Using WC in SIESTA 5.4.2, we look for the share of Be replaced by Si that brings the density of states near the Fermi level of Be5Au (F-43m) to 0.166 states/eV per atom, within 0.001 states/eV per atom. The answer has to come from a fixed set of settings, because runs are possible only at 0, 2.5, 5 and 20 %.

We begin at 2.5 %, which gives 0.163 states/eV per atom. We fall short of the target, but one point does not tell us which way to move. A second run at 5 % gives 0.166 states/eV per atom. This result meets the target within the tolerance, and the search ends.